### Crystals that contain magnesium: a search by effective hole mass

Our task is to find, among 14 crystals that contain magnesium, a crystal whose effective hole mass is 6.659 mₑ, within 0.100 mₑ. We use SCAN in VASP and calculate one candidate after another. A different method, r2SCAN, was used earlier to relax the crystal structures. The table below lists the band gap for each candidate, taken from earlier calculations.

```
candidate      structure  band gap (eV)
Mg5HgTe6              Cm            1.9
MgCdSn2P4            I-4            1.2
Mg2SiH2O5           Imm2            5.0
MgZn2CdO4            R3m            0.7
Mg2SnF6            P-62m            4.4
MgAl2SnO6            R32            2.2
MgZnHgTe3           Imm2            0.8
MgZn2CdTe4         P-4m2            1.5
Mg2ZrHfTi2O10         Cm            3.4
Mg2PbS3            P-3m1            1.5
MgZn2PbTe4         P-4m2            0.9
CaMgMo2N6             Cm            0.5
Mg7Te5SeS             Cm            2.7
MgHfTiO5            Amm2            3.4
```

We can use a trend seen in earlier results for crystals that contain magnesium. Those with a larger band gap mostly have a larger effective hole mass, which tells us where to look.

The first candidate is Mg2PbS3, which gives 0.418 mₑ. To bring the value up, we go to a crystal with a larger band gap: Mg2SnF6, at 4.4 eV. This gives 2.999 mₑ. We are below the target, which points to a larger band gap. The next candidate is Mg2SiH2O5, with a band gap of 5.0 eV, and it gives 6.641 mₑ. This is the one we were after, with the target of 6.659 mₑ met, and the search ends after three runs.